This experiment determines, with SevenNet-l3i5 in SevenNet, the biaxial strain in the (10-10) plane at which Y2Sc3N5 (R-3m) has a volume per atom within 0.020 Å³ of 12.450 Å³. The protocol allows calculations at -2.25, -1.5, -0.75 and 0 % and at no intermediate or further settings.

First setting: -0.75 %. Result: 12.713 Å³. The current result is too high. It is known that stretching a crystal usually gives it more volume, so the search moves to -1.5 %, where the value is 12.578 Å³. A straight line through the last two runs reaches the target at about -2.21 %. The nearest available setting is -2.25 %, which gives 12.444 Å³. This is within the tolerance, and the search ends.